The task was to find the shear strain between [110] and [001] at which the minimum direct gap of SiGe (zinc blende) reached 1.262 eV, within 0.010 eV. This was answered with calculations using revPBE in Quantum ESPRESSO. Runs could be carried out only at 0, +1.12, +2.25 and +3.38 %.

At 0 %, the first calculation gave 1.292 eV. The first result, obtained at the end of the available range, was too high. Only one direction was left to search, and +2.25 % was tried next. It gave 1.167 eV.

Since the target fell between the values at 0 % and +2.25 %, we chose +1.12 %, which lies between them, and obtained 1.239 eV. The results for 0 % and +1.12 % lay on opposite sides of 1.262 eV, and these two settings are next to each other in the list, so no further setting was left to try. Neither result was within the tolerance. The closest was +1.12 %, giving 1.239 eV, and a straight-line estimate between them came to about +0.6 %.

For reference, the runs described above are given below in the order in which they were performed.

```
strain (%)  minimum direct gap (eV)
0                             1.292
2.25                          1.167
1.12                          1.239
```